Sought is the strain along [0001] under uniaxial stress that brings the uniaxial stress of BaAgAs (P6_3/mmc) to 0.823 GPa, to within 0.080 GPa, as calculated with TPSS in VASP 6.6.1. Results can be obtained for -1.5, -0.75, +0.75 and +1.5 %, and for no other settings.

A first calculation at -1.5 % yields -0.775 GPa.

The value so far is too low. Since more stretching needs more tensile stress, the next setting is -0.75 %, which gives -0.387 GPa.

Drawing a straight line through the last two results puts the target at about +1.59 %, so +1.5 % is run next and gives 0.796 GPa.

That result is close enough to the target of 0.823 GPa, and the search stops after three runs.